Unnamed-code calculations with r2SCAN guide the search. The target is a volume per atom of 16.176 Å³ for Ti3Ga (P6_3/mmc), within 0.008 Å³. We vary the strain along [11-20] under uniaxial stress. We restrict the search to the settings we can compute, which are -1.5, -0.75, 0, +0.75 and +1.5 %.

We begin with +1.5 %. This gives 16.237 Å³.
Here stretching a crystal usually gives it more volume. Our result is too high, so +0.75 % is the sensible next step. It yields 16.190 Å³.
One step more in the same direction: -0.75 %. The result is 16.110 Å³.
The results at -0.75 % and +0.75 % bracket the target. The next run, at 0 %, lies between them and yields 16.151 Å³.
We find no suitable setting. The target of 16.176 Å³ falls between the results for the neighbouring settings 0 % and +0.75 %. Both lie outside the tolerance. Of the two, +0.75 % comes closest with 16.190 Å³. Interpolating in a straight line, we estimate the target at about +0.48 %.

Here are all the runs in order.

```
strain (%)  volume per atom (Å³)
1.5                       16.237
0.75                      16.190
-0.75                     16.110
0                         16.151
```